### Searching films with (11-20) faces for a target electron affinity

Which of 14 films with (11-20) faces has an electron affinity of 4.34 eV, within 0.08 eV? I calculate the electron affinity with PBEsol in VASP, one candidate at a time. The band gap of each candidate is known from earlier calculations and is listed below.

```
candidate        crystal structure                    film  band gap (eV)
Mg4TeS3(11-20)                P3m1                  10.4 Å           2.29
AlIn3N4(11-20)                P3m1                   6.9 Å           0.77
Ga3As2N(11-20)                P3m1                   5.6 Å           0.62
Cd3Se2S(11-20)               P-3m1                   7.9 Å           0.58
InAgO2(11-20)                 R-3m                   6.6 Å           0.54
CaCdF4(11-20)                 R-3m                   7.6 Å           3.99
In3Sb2As(11-20)               P3m1                   9.0 Å           0.73
CuAgI2(11-20)                 P3m1                  10.8 Å           1.40
SrCdF4(11-20)                 R-3m                   4.0 Å           4.45
Ga2SbP(11-20)                 P3m1                   6.1 Å           0.30
SrCuSb(11-20)             P6_3/mmc                   8.9 Å           0.79
LaGdO3(11-20)                    –  7 Å, La at the surface           2.52
MgZnO2(11-20)                  R3m                   9.7 Å           1.86
CdSnBiSb(11-20)                R3m                   4.7 Å           0.56
```

My choice was guided by earlier results for films with (11-20) faces. In these, a larger band gap mostly comes with a smaller electron affinity.

The first candidate is CdSnBiSb(11-20), with an electron affinity of 4.17 eV. That is too low, so I take a crystal with a smaller band gap next: Ga2SbP(11-20), with 0.30 eV. It gives 4.73 eV. The last two results, joined by a straight line, suggest a band gap of about 0.48 eV. I take InAgO2(11-20) (0.54 eV) as the nearest candidate left and get 4.68 eV. The search ends here with no match. Judging by what I have computed and by the rule I followed, the band gap should lie between 0.54 eV and 0.56 eV. Among the candidates I have not yet tried, none lies there. Of all the crystals I did compute, CdSnBiSb(11-20) came closest, with 4.17 eV.